At which biaxial strain in the (001) plane does the density of MgZnO2 (Cm) come to 4.211 g/cm³, within 0.006 g/cm³? I settle this with r2SCAN calculations in VASP. My calculations are restricted to the settings -1.6, -0.8, 0, +0.8 and +1.6 %, so I cannot evaluate any value in between.

Run 1 is at 0 %. It gives 4.274 g/cm³.

So far the value is too high. It is known that stretching a crystal usually lowers its density. I therefore choose +1.6 % as the next setting and obtain 4.213 g/cm³.

This is within the tolerance, so I stop here.